Which of 11 crystals of space group I-4 has a band gap of 1.740 eV, within 0.080 eV? This is found by calculations with r2SCAN in GPAW 26.7.0, one candidate at a time.

Earlier work provides formation energy for each candidate, as listed in the following table.

```
candidate    formation energy (eV/atom)
GaIn4As5                          −0.41
Ga4InN5                           −0.48
KGa2AuTe4                         −0.44
InAg2BSe4                         −0.32
ZrAlAgTe4                         −0.54
SiSnSe4                           −0.46
Cu2GeSnP4                         −0.06
BeHgSn2As4                        −0.14
Ge5SnPb4                           0.17
ZnCdSnPbAs4                       −0.17
NaAl2AgSe4                        −0.97
```

It has been found for crystals of space group I-4 that, where the formation energy is higher, the band gap is mostly smaller. This guides the search.

For Cu2GeSnP4, taken first, a band gap of 0.000 eV is found. This is too low. So a crystal with a lower formation energy is taken next: ZrAlAgTe4, with −0.54 eV/atom. It gives 1.179 eV. Too low a value is found. Next comes NaAl2AgSe4, whose formation energy is lower, at −0.97 eV/atom. The result is 2.258 eV. The search ends without a match. From the results so far and the search rule, the wanted crystal should have a formation energy between −0.97 eV/atom and −0.54 eV/atom. No untried candidate falls in this range. The closest result was obtained for NaAl2AgSe4, at 2.258 eV.